For ZnSe (zinc blende), the biaxial strain in the (001) plane is varied until the in-plane stress reaches 1.15 GPa within 0.20 GPa. All runs use PBEsol in VASP. The workflow accepts -3, -1.5, +1.5 and +3 % as settings and no others.

At +3 %, the first run yields 2.14 GPa.
-1.5 % is chosen next because the value is too high and more stretching needs more tensile stress. The calculation returns -1.24 GPa.
Drawing a straight line through the last two results puts the target near +1.7 %. The next run uses +1.5 % and gives 1.12 GPa.
With this result inside the tolerance, the workflow finishes after three runs.